The question is which of the 16 crystals that contain indium reaches a minimum direct gap of 0.509 eV within 0.100 eV. Each candidate gets its own calculation with PBE0 in the unnamed plane-wave code. Before these calculations, all crystal structures had been relaxed with PBE.

For all candidates the mean atomic mass is known in advance.

| candidate | mean atomic mass (u) |
|---|---|
| Y2ScInN4 (I4/mmm) | 49 |
| InAs (zinc blende) | 95 |
| AlGaIn2N4 (Cm) | 48 |
| InP (wurtzite) | 73 |
| GaInN2 (R-3m) | 53 |
| Sc3Al2InN6 (P4mm) | 32 |
| ScInN2 (R-3m) | 47 |
| YAlIn2N4 (Cm) | 50 |
| In2CS (R3m) | 68 |
| InTlBrCl (P4mm) | 109 |
| InAlN2 (R3m) | 42 |
| Al4In3Sb4As3 (R3m) | 83 |
| HfTiInCuO6 (R3) | 50 |
| AlInAs2 (R3m) | 73 |
| GaInO3 (R-3) | 47 |
| Ga2In2Sb3P (R3m) | 96 |

In crystals that contain indium, mean atomic mass and minimum direct gap mostly move in opposite directions, according to earlier results. So a higher mean atomic mass points to a smaller minimum direct gap. This guides the choice. The first candidate is Sc3Al2InN6. Its minimum direct gap comes out at 2.250 eV. Since this exceeds the target, the search moves to a higher mean atomic mass. AlInAs2 has 73 u and gives 1.705 eV. The value is too high. So the next pick is Ga2In2Sb3P, whose mean atomic mass is higher, at 96 u. It gives 0.503 eV. This crystal matches the target. The search ends after three runs.